**Finding the pressure that sets the minimum direct gap of Sr2NbBiO6 (I4/m)**

At which pressure does the minimum direct gap of Sr2NbBiO6 (I4/m) reach 2.09 eV, within 0.01 eV? LDA calculations in SIESTA are used to find out. The structures had been relaxed with PBEsol before these calculations. Runs are available only at 0, 2.5, 5 and 7.5 GPa.

A first calculation at 7.5 GPa yields 2.01 eV. A run at one limit of the range gave a value that is too low. The search can only move inward from there. Next comes 2.5 GPa, with a result of 2.09 eV. This meets the target of 2.09 eV within the allowed deviation. No further runs are needed.